Screening crystals that contain gallium by minimum direct gap

The question is which of 12 crystals that contain gallium has a minimum direct gap of 4.895 eV, to within 0.200 eV. The minimum direct gap is calculated for one candidate at a time with VASP at the G0W0@PBE level. Before these calculations, the structures were relaxed using PBEsol. The candidates, together with their mean atomic mass, already known, are set out below.

```
candidate   structure  mean atomic mass (u)
Y2GaN3         I4/mmm                  48.3
LaAlGa2O6          R3                  40.1
Ga4SbAs2P        Pmm2                  72.7
Al2GaAsP2       I-4m2                  43.4
YAl2GaN4           Pm                  33.6
GaAlP2           P3m1                  39.7
ScAlGaInO6         R3                  35.2
GaInBN3            Cm                  39.6
Ga3Sb2P          Imm2                  80.6
AlGaO3            R-3                  28.9
Al5GaP6          P31m                  32.5
Ga2InN3         I-4m2                  49.4
```

The choice is guided by earlier results for crystals that contain gallium, in which the minimum direct gap is mostly smaller where the mean atomic mass is higher.

Starting with AlGaO3, one obtains a minimum direct gap of 6.473 eV. To lower the result, a candidate with a higher mean atomic mass is needed, and Al2GaAsP2 (43.4 u) is calculated next, giving 2.482 eV. On a linear estimate from the last two results, the target corresponds to a mean atomic mass of roughly 34.6 u. The closest remaining candidate is ScAlGaInO6, at 35.2 u, which yields 4.809 eV. The result agrees with the target of 4.895 eV to within the tolerance, so this crystal is the one required.